### Finding the biaxial strain in the (001) plane that gives Al3GaSb2P2 (P-4m2) its desired band gap

Calculations with PBE0, performed in PySCF, are used to locate the biaxial strain in the (001) plane at which Al3GaSb2P2 (P-4m2) has a band gap of 2.07 eV, within 0.01 eV. The atomic positions and cell shapes come from a prior relaxation at the PBE level. Calculations are available only at the following settings: 0, +1, +2 and +3 %.

A first calculation at 0 % yields 2.20 eV. Since the first run already used an extreme setting and its result came out too high, there was no choice about the direction of the next step. That step was +1 %, with a result of 2.17 eV. That moved in the right direction, though not sufficiently. Continuing to +2 % yields 2.12 eV. On a linear estimate from the last two runs, the target lies near +3.0 %. The nearest setting on offer is +3 %, with a result of 2.07 eV. The value is acceptably close to 2.07 eV, and no further runs are required.